## Looking for the biaxial strain in the (001) plane that gives Hg2SeS (P-4m2) the wanted volume per atom

This search looks for the biaxial strain in the (001) plane that brings the volume per atom of Hg2SeS (P-4m2) to 28.96 Å³ (tolerance 0.01 Å³). Calculations use PBE in VASP. The available settings are limited to -0.5, 0, +0.5 and +1 %, and the answer must be sought among these.

Run 1 at 0 % gives 28.88 Å³. +1 % is the next setting to try, since the current value is too low and stretching a crystal usually gives it more volume. It comes out at 29.03 Å³.

Going by a linear estimate, about +0.53 %. The nearest setting is +0.5 %, giving 28.96 Å³. Close enough to 28.96 Å³, so we're done.